Among 8 crystals of space group Pm that contain antimony, one with a band gap of 0.16 eV is sought. The tolerance is 0.02 eV. Candidates are calculated one after another with PW91 in GPAW. The structures used here come from an earlier relaxation with PBEsol.

Each candidate appears below with its known mean atomic mass.

| candidate | mean atomic mass (u) |
|---|---|
| Al4Ga2Sb3As2P | 66.1 |
| Al4SbAsP2 | 45.8 |
| Al2InBSb2AsP | 66.1 |
| BaNa4SrCd2Sb4 | 85.7 |
| GaInSbP | 84.3 |
| Al4Ga2Sb3As3 | 69.8 |
| Al4Ga2Sb3P3 | 58.8 |
| Al4Ga2Sb3AsP2 | 62.5 |

Within crystals of space group Pm that contain antimony, the band gap is mostly smaller where the mean atomic mass is higher. This rule from earlier results directs the search. Al4Ga2Sb3AsP2 is calculated first. It gives 0.40 eV. The value is above the target. The next candidate should have a higher mean atomic mass. Al4Ga2Sb3As3 has 69.8 u, and it gives 0.45 eV. Contrary to the rule of thumb, Al4Ga2Sb3As3 moved the result away from the target. Other factors besides the mean atomic mass play a part. The search goes on from here. To lower the result, the next candidate has a higher mean atomic mass: BaNa4SrCd2Sb4 at 85.7 u, yielding 0.16 eV. This is within the tolerance. This crystal is the one sought.